The aim is to identify, among 16 crystals that contain lanthanum, a crystal whose maximum zone-centre phonon frequency without LO shift is 233.26 cm⁻¹ to within 20.00 cm⁻¹. Candidates are calculated one after another with PET-OMat-S using UPET.

The table below lists, for each candidate, the bulk modulus obtained in earlier calculations.

| candidate | bulk modulus (GPa) |
|---|---|
| La2ScFeO6 (R-3) | 134 |
| LaOs3Si2 (P6/mmm) | 203 |
| La2CoCuSb4 (P-4m2) | 65 |
| LaVZn2 (P4/mmm) | 54 |
| LaIn (CsCl type) | 47 |
| La2Ni2Sn (P4/mbm) | 67 |
| LaSm (R-3m) | 27 |
| NaLaAsI (P4/mmm) | 38 |
| La3In (Cu3Au type) | 37 |
| LaP (rock salt) | 69 |
| LaCoAgGe2 (I-4m2) | 90 |
| RbKLa2Te4 (C2/m) | 24 |
| LaCoAgSi2 (I-4m2) | 103 |
| LaMg2Co9 (R-3m) | 111 |
| LaFe2SbO6 (R3) | 100 |
| LaNi3Sn2 (P6/mmm) | 102 |

For crystals that contain lanthanum, earlier results indicate that bulk modulus and maximum zone-centre phonon frequency without LO shift mostly rise together. Candidates with a higher bulk modulus are therefore expected to have a higher maximum zone-centre phonon frequency without LO shift.

The first candidate is LaSm, with a maximum zone-centre phonon frequency without LO shift of 78.92 cm⁻¹.

Too low, so the search moves to a higher bulk modulus. La2Ni2Sn, with 67 GPa, gives 145.74 cm⁻¹.

A linear estimate from the last two results places the target near a bulk modulus of 119 GPa. The closest remaining candidate is LaMg2Co9, at 111 GPa, which yields 290.66 cm⁻¹.

On a straight line through the last two points, the target corresponds to a bulk modulus of approximately 94 GPa. The nearest remaining crystal, LaCoAgGe2 (90 GPa), gives 218.10 cm⁻¹.

This value lies within the tolerance, which identifies the crystal sought. The search stops after four runs.